Looking for the strain along [100] under uniaxial stress that puts the minimum direct gap of W3MoSe8 (Pmm2) at 1.126 eV to within 0.004 eV, using rev-vdW-DF2 calculations in VASP. The available settings are limited to -1.6, -0.8, 0, +0.8 and +1.6 %, and the answer must be sought among these.

Run 1 at 0 % gives 1.102 eV. Too low so far. To see which direction helps, a second run at -1.6 %: 1.056 eV.

Going by a linear estimate, about +0.83 %. The nearest setting is +0.8 %, giving 1.124 eV. This falls within the tolerance of the target, and the search ends after three runs.